**Zr2HfNb2N5 (R3m) and its density: a scan of biaxial strain in the (0001) plane**

This entry records a search for the biaxial strain in the (0001) plane that brings the density of Zr2HfNb2N5 (R3m) to 8.900 g/cm³, with a tolerance of 0.010 g/cm³. Each run uses r2SCAN in the unnamed plane-wave code. The settings open to calculation are limited to -1.6, -0.8, 0, +0.8 and +1.6 %.

A first run at 0 % yields 8.972 g/cm³. At this stage the result is too high. It is known that stretching a crystal usually lowers its density, so the search moved to +1.6 %, which gave 8.834 g/cm³. The last two runs, joined by a straight line, reach the target at approximately +0.83 %. The next run is therefore at +0.8 %, which gives 8.902 g/cm³. The result is within the tolerance, and no further runs are needed.